This brief records a search for the pressure that brings the lattice parameter a of Al2SbP (R3m) to 4.075 Å, to within 0.002 Å, using MACE-MPA-0 as implemented in MACE 0.3.16. Results can be obtained at 0, 0.5, 1 and 2 GPa. Intermediate or additional settings are not available.

The run at 0 GPa returns 4.084 Å. At this stage the result is too high. It is known that pressure usually shortens the lattice parameters. The search therefore moves to 1 GPa, where the value is 4.065 Å.

The straight line through the previous two results meets the target at about 0.47 GPa. Taking the nearest available setting, 0.5 GPa, the value obtained is 4.074 Å. This lies within the tolerance, and the search ends here.